The question is at which biaxial strain in the (001) plane the in-plane stress of TiPtSi2 (Pmn2_1) reaches 3.6 GPa, within 0.4 GPa. This can be answered with calculations using PBE in VASP. Runs can be set up at -1.5, -0.75, +0.75 and +1.5 %, but not at any setting other than these.

The first run, at −0.75 %, gives −1.9 GPa.

The value so far is too low. Since more stretching needs more tensile stress, the next setting to try is +1.5 %, which gives 3.4 GPa.

That falls within the tolerance around the target, which ends the search.